## A worked example: setting the volume per atom of InGaZnO4 (R3m) through the biaxial strain in the (10-10) plane

In this example we ask at which biaxial strain in the (10-10) plane the volume per atom of InGaZnO4 (R3m) reaches 11.89 Å³, within 0.01 Å³. We answer the question with calculations using HSE06 in VASP. The available settings are limited to 0, +0.5, +1 and +1.5 %, and the answer must be sought among these.

To begin with, we try 0 %, and the result is 11.72 Å³. The current value is too low. From physics we expect the following: stretching a crystal usually gives it more volume. Following this, we continue with +1 % and obtain 11.83 Å³. If we draw a straight line through the last two runs, it meets the target at roughly +1.55 %. We therefore take the nearest available setting, +1.5 %, and obtain 11.89 Å³. This is within the tolerance of the target, so the search ends here after three runs.

All of the calculations described above are gathered below, listed in the order in which they were made.

```
strain (%)  volume per atom (Å³)
0                          11.72
1                          11.83
1.5                        11.89
```